Finding a crystal with a given band gap among crystals of space group P-3m1 that contain oxygen

We have 8 crystals of space group P-3m1 that contain oxygen. We want one with a band gap of 1.11 eV, give or take 0.08 eV. Each candidate is calculated separately with HSE06@PBE in GPAW 26.7.0. Before these calculations, the structures were relaxed. The method used for that step was rev-vdW-DF2. Here are the candidates with their mean atomic mass. These values are known in advance.

| candidate | mean atomic mass (u) |
|---|---|
| Lu2Ge2O5 | 63.9 |
| Mg3H4O5 | 13.1 |
| CdH2O2 | 29.3 |
| WMoO4 | 57.3 |
| Cd3H4O5 | 35.1 |
| Y2Ge2O5 | 44.8 |
| Ga2Cd2O5 | 49.4 |
| In2Ge2O5 | 50.5 |

We can use earlier results for crystals of space group P-3m1 that contain oxygen. In these, a higher mean atomic mass usually comes with a smaller band gap. So the mean atomic mass helps us choose.

The first candidate is CdH2O2. Its band gap comes out as 3.23 eV. The value lies above the target. The next candidate should have a higher mean atomic mass. In2Ge2O5 has 50.5 u, and it gives 1.07 eV. This crystal is the one we wanted. The search ends after two runs.